Selection of a crystal with a prescribed elastic constant C33 from crystals that contain beryllium

This entry documents a search among 11 crystals that contain beryllium for an elastic constant C33 of 98.9 GPa (tolerance 5.0 GPa), evaluating candidates individually with PBEsol in GPAW 26.7.0. The table below lists, for each candidate, the formation energy obtained in earlier calculations.

| candidate | structure | formation energy (eV/atom) |
|---|---|---|
| BeHgS2 | R3m | -0.5243 |
| BeSe | wurtzite | -0.8017 |
| BeCdSi2As4 | I-4 | -0.1147 |
| Na2Be2SbAs | P-6m2 | -0.2415 |
| Zn3BeS4 | P3m1 | -0.8620 |
| Be4Te3Se | P-4m2 | -0.4456 |
| NaBeBi | P6_3/mmc | -0.0112 |
| K2Be2SbAs | P-6m2 | -0.2790 |
| Be2GaCuS4 | I-42m | -0.8370 |
| BeAg2PbS4 | I-42m | -0.3170 |
| LiBeSb | P4/nmm | -0.2338 |

Among crystals that contain beryllium, a higher formation energy has mostly gone with a lower elastic constant C33 in earlier results, and the search uses this as a guide.

BeHgS2 is taken first. Its elastic constant C33 comes out as 169.7 GPa. The value is above the target. Next comes a crystal with a higher formation energy: BeCdSi2As4, at -0.1147 eV/atom. Its result is 113.3 GPa. As the result exceeds the target, the next candidate should have a higher formation energy. NaBeBi, with -0.0112 eV/atom, yields 32.4 GPa. The search closes here without a result. According to the results collected and the rule used to guide the search, a crystal meeting the aim would have a formation energy from -0.1147 eV/atom to -0.0112 eV/atom, and no untried candidate lies in this range. The closest approach, 113.3 GPa, belongs to BeCdSi2As4.